Picking out one of the crystals of space group Cmmm by its formation energy

Goal: find, among 17 crystals of space group Cmmm, a crystal with a formation energy of −1.25 eV/atom, within 0.10 eV/atom. We run PBEsol in VASP 6.6.1 on one candidate at a time.

From earlier calculations we already know the mean nearest-neighbour distance for every candidate. The table lists them.

```
candidate    mean nearest-neighbour distance (Å)
VMo3                                       2.629
LaGaInPd                                   2.736
InFe2                                      2.521
Zr3PbO8                                    2.103
HfNb3Se8                                   2.532
TiNbS4                                     2.378
Ge3PbSe8                                   2.563
La3Sc2TiO9                                 2.095
YAl7N8                                     2.009
Al4CoIr                                    2.477
TlPI4                                      2.853
V5Au                                       2.486
TaSi                                       2.580
Fe2Ni2PdPt3                                2.622
BaCd3O4                                    2.284
Co2NiPt                                    2.523
CuPt3                                      2.709
```

Earlier results for crystals of space group Cmmm show that those with a larger mean nearest-neighbour distance mostly have a higher formation energy. We can use that to guide the choice.

We start with Zr3PbO8, and its formation energy comes out at −2.83 eV/atom. Since the result is below the target, we pick V5Au with its larger mean nearest-neighbour distance of 2.486 Å. That gives −0.05 eV/atom. From a straight line through the last two results, the target sits at about 2.321 Å in mean nearest-neighbour distance. Nearest of the remaining candidates is BaCd3O4 (2.284 Å), which gives −1.29 eV/atom. This crystal fits, and the search ends after three runs.